Calculations with PBEsol, run in GPAW 26.7.0, are used here to find the biaxial strain in the (100) plane that brings the minimum direct gap of TiSiO4 (P2) to 4.075 eV within 0.010 eV. The calculations can only be run at a fixed set of settings: -3, -1.5, 0, +1.5 and +3 %.

To begin with, a calculation at 0 % yields 4.031 eV. Too low, then. To learn which way the value moves, a second calculation at -3 % follows, and it yields 4.094 eV. By a linear estimate from the last two runs, the target lies near -2.1 %. The run at -1.5 %, the nearest setting available, gives 4.069 eV. That is within the tolerance, so the search ends after three runs.